## TaNbN2 (Pmm2): setting the density of states near the Fermi level by thickness of a film with (010) faces

At which thickness of a film with (010) faces does the density of states near the Fermi level of TaNbN2 (Pmm2) reach 0.91 states/eV per atom, within 0.03 states/eV per atom? Calculations with r2SCAN in VASP answer this. Runs are possible only at 4.4, 7.3, 10.3 and 13.2 Å.

At 7.3 Å, the first run gives 0.49 states/eV per atom. That is too low, and one run does not show which way to go, so a second run follows at 10.3 Å. It gives 0.39 states/eV per atom. On the other side, at 4.4 Å, the value is 0.90 states/eV per atom, after the last step went the wrong way. This falls within the tolerance, so the search for 0.91 states/eV per atom ends with three runs.